We want the minimum direct gap of ScInO3 (C2/m) to be 3.03 eV, within 0.01 eV. The question is which pressure gives this. Calculations with PBEsol in VASP 6.6.1 answer it. The runs can be done at 0, 2.5, 5 and 10 GPa. No other settings are possible.

We start at 0 GPa. The result is 2.94 eV.

Since the first run sits at the end of the range and gives a value that is too low, only one direction is open. We try 2.5 GPa. This gives 3.02 eV.

The result lies within the tolerance. We are done after two runs.